We ask which of 15 crystals that contain zirconium has a density of states near the Fermi level of 0.18 states/eV per atom, within 0.03 states/eV per atom. The density of states near the Fermi level is calculated with PBEsol in GPAW, one candidate at a time.

Earlier calculations give the mean nearest-neighbour distance of each candidate, as listed in the following table.

| candidate | structure | mean nearest-neighbour distance (Å) |
|---|---|---|
| Zr2N | rutile | 2.2465 |
| ZrWN | Cm | 2.1142 |
| ZrTa2 | I4/mmm | 2.8449 |
| ZrTi2VSi4 | Cmmm | 2.5732 |
| ZrTi3 | P6_3/mmc | 2.8950 |
| ZrMoC2 | P-6m2 | 2.2023 |
| Zr2AgPt | P4/mmm | 2.8790 |
| ZrVSe4 | P4/mmm | 2.7136 |
| ZrAl2Cu | P4/nmm | 2.7067 |
| Zr4AlGe | P-6m2 | 2.8126 |
| ZrCuSn2 | P4/nmm | 2.7833 |
| ZrIrSi3 | I4mm | 2.4303 |
| ZrTi2Si2 | I4/mmm | 2.5207 |
| Zr2TiNiSi4 | Pm | 2.4382 |
| Zr2Cu | I4/mmm | 2.8200 |

Earlier results give a useful pointer here: among crystals that contain zirconium, those with a larger mean nearest-neighbour distance tend, in most cases, to have a higher density of states near the Fermi level as well.

For ZrTi2VSi4, the first candidate, the calculated density of states near the Fermi level is 0.62 states/eV per atom.

This is too high, so a crystal with a smaller mean nearest-neighbour distance is chosen next: ZrMoC2, with a mean nearest-neighbour distance of 2.2023 Å. It gives 0.20 states/eV per atom.

This crystal is therefore the one being looked for, and the search stops.